The aim is to find, among 9 crystals of three elements, a crystal whose Debye temperature is 392 K within 20 K. Each candidate is calculated in turn with PBEsol in VASP 6.6.1.

Each candidate's mean nearest-neighbour distance is known from earlier calculations and appears in the following table.

| candidate | structure | mean nearest-neighbour distance (Å) |
|---|---|---|
| BaPdO2 | P4/mmm | 2.224 |
| Ca2PCl | R-3m | 2.852 |
| Zr2Mo3N5 | P-6m2 | 2.186 |
| Al3Ni2Rh | P-3m1 | 2.504 |
| Hg5SeS4 | I-4m2 | 2.563 |
| Zr2NiPt | Amm2 | 2.696 |
| VWSi4 | Cmmm | 2.566 |
| Ti3Rh2Mo | P4/mmm | 2.647 |
| Na3SbSe4 | I-43m | 2.706 |

For crystals of three elements, earlier results show that the Debye temperature is mostly lower when the mean nearest-neighbour distance is larger, so the next candidate is chosen with that in mind.

1. The search starts with Zr2NiPt, which gives 278 K.
2. That lies below the target. Choosing a smaller mean nearest-neighbour distance leads to Hg5SeS4, at 2.563 Å, which gives 159 K.
3. With Hg5SeS4, the result moves away from the target despite its mean nearest-neighbour distance. The rule of thumb is only a guide, and the search continues. Since the value is too low, BaPdO2 follows, with its smaller mean nearest-neighbour distance of 2.224 Å. The result is 379 K.

This crystal meets the target within the tolerance, which ends the search.